# Search for a target surface energy among films with (10-10) faces

Among 12 films with (10-10) faces, a crystal with a surface energy of 2.9 J/m², within 0.1 J/m², is sought. Candidates are calculated one after another with SevenNet-l3i5+D3(BJ), using SevenNet. The table below lists the mean nearest-neighbour distance of each candidate, as obtained in earlier calculations.

```
candidate       crystal structure    film  mean nearest-neighbour distance (Å)
ZnTe(10-10)                P6_3mc   5.0 Å                               2.5564
CsCdBr3(10-10)           P6_3/mmc   6.6 Å                               2.9678
AlN(10-10)               wurtzite   5.4 Å                               1.8035
AlP(10-10)               wurtzite  10.0 Å                               2.3249
GaInS3(10-10)                 R32   5.5 Å                               2.3137
ZnO(10-10)               wurtzite  11.4 Å                               1.9400
CdS(10-10)               wurtzite  14.3 Å                               2.5040
Si5PbC6(10-10)               P31m   4.8 Å                               1.8347
Al5GaN6(10-10)               P31m  14.1 Å                               1.8656
InSb(10-10)              wurtzite   3.9 Å                               2.8506
Na2MgPb(10-10)           P6_3/mmc   8.9 Å                               3.0547
InN(10-10)               wurtzite  12.3 Å                               2.1272
```

Earlier results for films with (10-10) faces show that those with a larger mean nearest-neighbour distance mostly have a lower surface energy. This guides the choice of candidates.

The first candidate is Na2MgPb(10-10), with a calculated surface energy of 0.6 J/m². Because the result lies below the target, the choice falls on a crystal with a smaller mean nearest-neighbour distance, namely ZnO(10-10) (1.9400 Å). The calculated value is 1.2 J/m². Since the value falls short of the target, the next candidate should have a smaller mean nearest-neighbour distance. The calculation for Si5PbC6(10-10), whose mean nearest-neighbour distance is 1.8347 Å, gives 2.9 J/m². The result matches the target of 2.9 J/m² within the tolerance, so this crystal is the one sought, found after three runs.